### Screening crystals of four elements by basal-plane lattice thermal conductivity at 300 K

The target is a basal-plane lattice thermal conductivity at 300 K of 2.6 W/(m K), with a tolerance of 0.5 W/(m K), among 13 crystals of four elements. Each candidate is calculated separately with PET-OMat-S in UPET. Earlier calculations already provide the transverse speed of sound of all candidates:

```
candidate,transverse speed of sound (km/s)
Cd5HgTe4Se2 (P3m1),1.526
Zn5HgSe2S4 (P3m1),2.337
Ba2ZrTiO6 (P4mm),3.771
Y2ScInN4 (R-3m),3.991
MgZn2Se2S (I-4m2),2.403
Al3GaIn2As6 (P3m1),2.690
YScAlN3 (P3m1),4.660
NaLi2LaP2 (P-3m1),3.464
Cd5TeSeS3 (R3m),1.761
Zn2Cd2Te3Se (P3m1),1.705
MgCdHgTe3 (P3m1),1.513
GaCuHg2Se4 (I-4),1.702
Zn5TeSeS3 (R3m),2.439
```

For crystals of four elements, earlier results link a higher transverse speed of sound to a higher basal-plane lattice thermal conductivity at 300 K in most cases. This is used to pick the next candidate.

Starting with Ba2ZrTiO6, the calculated basal-plane lattice thermal conductivity at 300 K is 5.1 W/(m K).

Too high. The next candidate is Al3GaIn2As6, whose transverse speed of sound is lower at 2.690 km/s, and it gives 18.8 W/(m K).

This run on Al3GaIn2As6 did not follow the expected trend, so the transverse speed of sound is not the only thing that counts. The search continues. To bring the value down, the next candidate has a lower transverse speed of sound: MgCdHgTe3 (1.513 km/s). The result is 2.3 W/(m K).

That matches the target within the tolerance, so the search stops with this crystal.